Which of 9 crystals of space group P3m1 has a formation energy of −0.951 eV/atom, within 0.070 eV/atom? The formation energy is calculated with SevenNet-0+D3(BJ) in SevenNet, one candidate at a time.

For reference, the volume per atom of each candidate, known from previous calculations, is tabulated here.

```
candidate     volume per atom (Å³)
Ga4TeSe2S                     25.0
MgZnO2                        12.0
ZrTiSe2S2                     20.9
KLiS2                         23.5
AlGa2InSbAs3                  25.5
La3YO6                        15.6
NaYSO                         24.9
Al4TeSe2S                     25.1
In4TeSe2S                     30.0
```

In earlier results for crystals of space group P3m1, the formation energy is mostly higher where the volume per atom is larger. This was taken as a guide for the search among crystals of space group P3m1.

Starting with AlGa2InSbAs3, a formation energy of −0.220 eV/atom is obtained.

Above target, hence a candidate with a smaller volume per atom: KLiS2 (volume per atom 23.5 Å³) gives −0.971 eV/atom.

The crystal sought is therefore this one. No further candidates were examined.